Among 12 point defects in crystals that contain sulfur, a crystal with a change in volume per atom of 2.01 %, within 0.10 %, was sought. Candidates were calculated one after another with PBEsol in the unnamed plane-wave code.

Earlier calculations had already given the distance to the site's neighbours of every candidate. These values were as follows.

| candidate | crystal structure | defect | mean distance to neighbours (Å) |
|---|---|---|---|
| CuBS2 | I-42d | O-doped, cell of 32 atoms | 1.424 |
| CoCu2SnS4 | I-42m | Fe-doped, cell of 32 atoms | 2.234 |
| Cd8Se3S5 | P3m1 | I-doped, cell of 48 atoms | 2.985 |
| CuSbS2 | Pnma | W-doped, cell of 32 atoms | 2.349 |
| ZnHgS2 | P6_3mc | Ga-doped, cell of 32 atoms | 2.323 |
| Ga2S3 | Cc | Al-doped, cell of 40 atoms | 2.273 |
| MgZnCd2S4 | Pm | 25% Cl | 2.668 |
| Cd5Te2SeS2 | R3m | P-doped, cell of 30 atoms | 2.485 |
| Cu2ZnSnS4 | I-4 | Ru-doped, cell of 32 atoms | 2.245 |
| Cd2SeS | P4/mmm | I-doped, cell of 32 atoms | 2.998 |
| AlAgS2 | P3m1 | Sc-doped, cell of 36 atoms | 2.552 |
| TiS2 | Fd-3m | 3.12% Se | 2.538 |

Among point defects in crystals that contain sulfur, a larger distance to the site's neighbours had mostly gone with a larger change in volume per atom in earlier results, and the candidates were chosen accordingly.

The first candidate, Ru-doped Cu2ZnSnS4, gave a change in volume per atom of -2.42 %. The result fell short of the target, and I-doped Cd2SeS, whose distance to the site's neighbours was 2.998 Å, was chosen for its larger distance to the site's neighbours. It gave 2.96 %. From the last two results, a straight line gave a distance to the site's neighbours of roughly 2.865 Å for the target. I-doped Cd8Se3S5, with 2.985 Å, was nearest among those left and gave 2.29 %. This was too high, so a crystal with a smaller distance to the site's neighbours came next: MgZnCd2S4 with 25% Cl, with 2.668 Å. It gave 2.00 %. This crystal was the one sought, and no further candidates were examined.